Finding the biaxial strain in the (0001) plane that gives NiAs (NiAs type) a target density

At which biaxial strain in the (0001) plane does the density of NiAs (NiAs type) come to 7.777 g/cm³, within 0.020 g/cm³? To answer this, r2SCAN calculations are run in the unnamed plane-wave code at several settings. Calculations are possible at -2, -1, 0, +1 and +2 %. Settings in between these values are not covered.

The first run, at 0 %, gives 7.882 g/cm³.

So far the value is too high. It is known that stretching a crystal usually lowers its density, and this points to +2 % as the next setting. The run there returns 7.701 g/cm³.

From the last two runs, a linear estimate puts the target at about +1.2 %. The run is made at +1 %, the nearest available setting, and gives 7.789 g/cm³.

This result is within the tolerance, so the search ends here.

The runs discussed so far appear below, listed in the order in which they were made.

| strain (%) | density (g/cm³) |
|---|---|
| 0 | 7.882 |
| 2 | 7.701 |
| 1 | 7.789 |